This entry searches 10 films with (11-20) faces for one with a surface energy of 0.92 J/m², within 0.05 J/m². Candidates are calculated one by one with MACE-MPA-0 in MACE 0.3.16.

The table below gives the mean nearest-neighbour distance of every candidate. These values come from earlier calculations.

| candidate | crystal structure | film | mean nearest-neighbour distance (Å) |
|---|---|---|---|
| TiO(11-20) | WC type | 5.6 Å | 2.032 |
| Ga2PN(11-20) | P3m1 | 5.3 Å | 2.020 |
| Ga3AlN4(11-20) | P3m1 | 6.3 Å | 1.875 |
| In3SbAsP(11-20) | P3m1 | 6.5 Å | 2.626 |
| ZrSiC2(11-20) | P6_3mc | 4.9 Å | 1.832 |
| Sb(11-20) | R-3m | 10.9 Å | 2.871 |
| LaYO3(11-20) | P3m1 | 3.8 Å | 2.196 |
| Tl3AsSe3(11-20) | R3m | 14.7 Å | 2.713 |
| HfCdO3(11-20) | R3c | 8.3 Å | 2.068 |
| IrMo(11-20) | WC type | 5.5 Å | 2.579 |

For films with (11-20) faces, earlier results indicate that the surface energy is mostly lower where the mean nearest-neighbour distance is larger. The search uses this to decide which candidate to try. First candidate: TiO(11-20), with 1.43 J/m². Too high. Next is a crystal with a larger mean nearest-neighbour distance, LaYO3(11-20) at 2.196 Å. Result: 0.93 J/m². That matches 0.92 J/m². Search done after two runs.